Target elastic constant C11: a search through crystals that contain lutetium

Target: an elastic constant C11 of 118.58 GPa, within 8.00 GPa. Candidates: 14 crystals that contain lutetium. Each is calculated in turn with PBEsol in GPAW. The following table gives the formation energy of the candidates. These values come from earlier calculations.

| candidate | structure | formation energy (eV/atom) |
|---|---|---|
| Lu2YF9 | P-3m1 | -4.027 |
| LuNiBi | half-Heusler | -0.672 |
| Lu2ZnS4 | spinel | -1.686 |
| Lu2YScO6 | R3 | -3.522 |
| LuZnAgP2 | P3m1 | -0.655 |
| LuYSc2O6 | R3 | -3.534 |
| LaLuO3 | P6_3/mmc | -3.502 |
| Lu2Zr2O7 | Fd-3m | -3.481 |
| LuAu | CsCl type | -0.877 |
| LuGaIn2 | P4/mmm | -0.415 |
| LuPd3 | Cu3Au type | -0.880 |
| Lu2Si2O7 | Fd-3m | -3.175 |
| LuS | rock salt | -1.952 |
| LuHgSn | half-Heusler | -0.296 |

The choice of candidates relies on earlier results for crystals that contain lutetium. There, the elastic constant C11 mostly falls as the formation energy rises. Those with a higher formation energy mostly have a lower elastic constant C11.

1. LuZnAgP2 is calculated first. It gives 172.80 GPa.
2. The value lies above the target. So the next candidate should have a higher formation energy. LuHgSn is chosen, at -0.296 eV/atom. Its result is 68.42 GPa.
3. A straight line through the last two results puts the target at a formation energy of about -0.469 eV/atom. Among those left, LuGaIn2 comes nearest, at -0.415 eV/atom. It gives 113.52 GPa.

The condition is fulfilled by this crystal. No further candidates are examined.